Screening crystals that contain arsenic by bulk modulus

Our goal is a bulk modulus of 112 GPa, within 2 GPa, among 12 crystals that contain arsenic. We compute the bulk modulus of one candidate after another with LDA in the unnamed plane-wave code. Previous calculations supply the formation energy for all candidates, which the table shows.

\begin{tabular}{lrr}
\hline
candidate & structure & formation energy (eV/atom) \\
\hline
Ga2AsP & P3m1 & -0.3575 \\
Ga2In3As2P3 & Imm2 & -0.2495 \\
Al3AsP2 & P3m1 & -0.5558 \\
In4SbAs3 & P-43m & -0.1537 \\
InAs & wurtzite & -0.1940 \\
CaBiAsO6 & P312 & -1.8472 \\
PdAs2 & C2/c & -0.2895 \\
PdAsP & Cc & -0.3813 \\
Al2AsP & P3m1 & -0.5318 \\
In2AsP & R3m & -0.1983 \\
Mg2SiGeAs4 & I-4 & -0.2757 \\
AlGa3SbAs3 & Pmm2 & -0.2652 \\
\hline
\end{tabular}

Earlier results on crystals that contain arsenic point to a trend: where the formation energy is higher, the bulk modulus is mostly lower. This trend guides the choice. The first candidate is InAs. It gives 60 GPa. Since the value lies below the target, we move to a lower formation energy and take CaBiAsO6, at -1.8472 eV/atom. It yields 113 GPa. The search ends at CaBiAsO6: it gives 113 GPa, close enough to 112 GPa.